### Screening films that contain sulfur by electron affinity

Among 14 films that contain sulfur, we want the one that reaches an electron affinity of 1.36 eV, within 0.10 eV. We compute the electron affinity with LAK in VASP, one crystal after another. The structures we start from come out of an earlier relaxation with r2SCAN, not with the method used here.

Here is the band gap for each candidate, taken from earlier calculations.

```
candidate       crystal structure    film  band gap (eV)
Cd2SeS(100)                Pmn2_1   8.4 Å           2.12
Ag3PS4(100)                Pmn2_1   3.8 Å           2.14
PbS(001)                rock salt  14.8 Å           1.38
Na4SeS(101)                P4/mmm  11.5 Å           2.84
SnSeS(110)                   Imma   5.3 Å           1.47
K2S(111)             antifluorite  12.9 Å           2.43
Na2S(111)            antifluorite  11.3 Å           3.01
HfSnS4(110)                  Imma  10.3 Å           1.61
Cd2TeS(11-20)                 R3m   8.7 Å           1.90
CdHgSeS(11-20)               P3m1   8.5 Å           1.67
MgCdS2(11-20)                R-3m  15.2 Å           1.48
Li2S(11-20)              P6_3/mmc   7.8 Å           3.75
Cd4PbS5(010)                 C2/m   7.8 Å           1.30
HgS(110)              zinc blende   4.2 Å           1.51
```

If we look at earlier results for films that contain sulfur, a larger band gap mostly comes with a smaller electron affinity. We choose the next candidate with that in mind. We begin with CdHgSeS(11-20) and get 4.36 eV. Since we're above the target, we try Na2S(111), with its larger band gap of 3.01 eV. It gives 1.30 eV. Here we find it: this is the crystal we are after.